**Which of the crystals that contain zirconium has the mean nearest-neighbour distance we want**

You wanted to know which of the 13 crystals that contain zirconium has a mean nearest-neighbour distance of 2.59 Å, within 0.03 Å. Since the mean nearest-neighbour distance has to be calculated for one candidate at a time, I ran them one after another with MACE-MPA-0 in MACE 0.3.16.

The table below lists the mean atomic mass of each candidate, which was already known.

```
candidate,mean atomic mass (u)
ZrInNi2 (P6_3/mmc),81
ZrTiSi2Ge2 (C2),57
Sr2ZrSnS2O4 (I4/m),51
ZrO2 (C2/m),41
Zr2HfTiS8 (P-4m2),55
Mg2ZrGeN4 (Cm),34
ZrPdSn (half-Heusler),105
ZrHfCrN3 (Imm2),61
LaLuZr2O7 (Imma),55
Zr3HfO8 (I-42m),48
ZrWSi (P-62m),101
SrCaZrTiO6 (Pmm2),36
ZrHfSiSnSe8 (Pmmm),87
```

Since earlier results for crystals that contain zirconium show that a higher mean atomic mass mostly comes with a larger mean nearest-neighbour distance, I let this guide the choice.

For SrCaZrTiO6, the first one I calculated, the result was 2.04 Å. That is too low, so next I took a crystal with a higher mean atomic mass: ZrInNi2, whose mean atomic mass is 81 u. It gave 2.60 Å. This time the result was 2.60 Å for ZrInNi2, close enough to 2.59 Å, and two runs had been enough.